### Adjusting share of Ti replaced by Mo to set the density of states near the Fermi level of HfTiN2 (P-6m2)

The aim was a density of states near the Fermi level of 0.27 states/eV per atom for HfTiN2 (P-6m2), with a tolerance of 0.01 states/eV per atom, reached by varying the share of Ti replaced by Mo. All runs were done in CP2K at the PBE level. All crystals were taken in structures that had already been relaxed with LDA. Runs were available for 0, 33.3, 66.7 and 100 %, and only for these.

The run at 100 % came first and yielded 0.53 states/eV per atom. The value from the first run was too high. That run had used an extreme setting, so all remaining settings lay on one side of it, and 66.7 % came next, giving 0.39 states/eV per atom. A linear estimate from the last two runs put the target at about 38 %. The run was made at 33.3 %, the closest setting available, and gave 0.34 states/eV per atom. The direction was right but the target was not yet reached, so a run at 0 % followed, giving 0.27 states/eV per atom. With this the target of 0.27 states/eV per atom was met within the tolerance, and the search stopped.